## A crystal with a chosen formation energy among crystals that contain boron

We search 10 crystals that contain boron for a formation energy of −0.96 eV/atom, within 0.04 eV/atom, calculating one candidate at a time with r2SCAN+D3(BJ) in VASP 6.6.1. For every candidate, the mean atomic mass is known in advance:

```
candidate	structure	mean atomic mass (u)
AlB2N3	R32	15
InBP2	P3m1	47
Al3B5N8	P3m1	15
InB3P2N2	P2_1/m	30
BSb	zinc blende	66
GaB2N3	R32	22
B2SbN	Cmm2	39
B6SbN7	Fmm2	20
InB2N3	R32	30
B6SbN5	Amm2	21
```

For crystals that contain boron, previous calculations show a trend: the mean atomic mass and the formation energy mostly rise together. A higher mean atomic mass therefore suggests a higher formation energy. Starting with InB3P2N2, we obtain a formation energy of −0.07 eV/atom. This is too high, so a crystal with a lower mean atomic mass is next: AlB2N3, with 15 u. It gives −0.95 eV/atom. Its value matches the target of −0.96 eV/atom within the tolerance, so this is the crystal the search looked for.